Here the aim was an ionisation energy of 5.06 eV, within 0.06 eV, among 12 films that contain tin. Each candidate was calculated in turn at the PBEsol level in GPAW 26.7.0. Prior to these calculations, all structures were relaxed with PBE. Earlier calculations provide the band gap for every candidate, as given below.

| candidate | crystal structure | film | band gap (eV) |
|---|---|---|---|
| GeSn2C(11-20) | R3m | 6.0 Å | 0.170 |
| Sn3Te2Se(11-20) | P-3m1 | 8.9 Å | 0.653 |
| SiSnC2(11-20) | P6_3mc | 8.4 Å | 0.358 |
| Li2SnN2(10-11) | P-3m1 | 7.6 Å | 1.199 |
| CdSnTe3(11-20) | R3m | 4.4 Å | 1.066 |
| GeSnO4(010) | P2_12_12 | 10.2 Å | 1.306 |
| SiGeSn2(11-20) | R3m | 4.3 Å, H-capped | 1.647 |
| Si2GeSn(11-20) | P3m1 | 10.3 Å, H-capped | 1.006 |
| SnF2(001) | P4_12_12 | 8.5 Å | 3.872 |
| Si3Sn(11-20) | R3m | 8.1 Å, H-capped | 1.159 |
| Zr2SnO6(010) | – | 8 Å, Sn at the surface | 1.591 |
| SiGe2Sn3C6(010) | Cm | 15.3 Å | 0.450 |

The choice of the next candidate was based on earlier results for films that contain tin, in which a larger band gap mostly accompanies a higher ionisation energy.

With Li2SnN2(10-11) as the first candidate, the ionisation energy is 3.93 eV.

With the value below the target, we turned to SiGeSn2(11-20), whose band gap is larger at 1.647 eV, giving 5.00 eV.

Accordingly, this is the crystal being sought, found after two runs.